This part concerns ZnS (P6_3mc). Using HSE06 calculations in the unnamed code, I search for the biaxial strain in the (10-10) plane at which its density is 4.11 g/cm³, give or take 0.01 g/cm³. Runs are possible only at -3.6, -2.4, -1.2 and 0 %, so the answer has to come from these settings.

My first calculation was at -3.6 %. The result is 4.23 g/cm³. The value so far was too high. Since stretching a crystal usually lowers its density, I moved to -1.2 %, on the side this points to, and obtained 4.11 g/cm³. This meets the target within the tolerance, so I concluded the search after two runs.